# Target volume per atom of HC2 (P2_1/c): determination of the pressure

Target: a volume per atom of 9.118 Å³ for HC2 (P2_1/c), within 0.100 Å³, set by pressure. Runs use r2SCAN+D3(BJ) in the unnamed plane-wave code. Runs can be performed at 0, 1, 2 and 3 GPa and at no other setting.

The search begins at 0 GPa, giving 9.447 Å³. The value so far is too high. Since pressure lowers the volume per atom, the next setting is 2 GPa, which gives 8.493 Å³. A linear estimate from the last two runs puts the target near 0.7 GPa. The closest setting available is 1 GPa, which gives 8.864 Å³. No setting meets the tolerance. The target 9.118 Å³ lies between the results for 0 GPa and 1 GPa, but neither is close enough. The nearest is 1 GPa, with 8.864 Å³. Linear interpolation reaches the target at about 0.6 GPa.